# The lattice parameter c of CaOsSeO2 (P4/mmm) as a function of pressure: search for the target value

At which pressure does the lattice parameter c of CaOsSeO2 (P4/mmm) come to 5.326 Å, within 0.020 Å? This is answered by PBE calculations carried out in VASP. The settings available for runs are limited to 0, 3, 6, 9 and 12 GPa.

A first run is made at 0 GPa, giving 5.553 Å. It is known that pressure usually shortens the lattice parameters. With the current value too high, 6 GPa was therefore chosen next, and 5.327 Å was obtained. This result lies within the tolerance of the target value, so no further runs were made.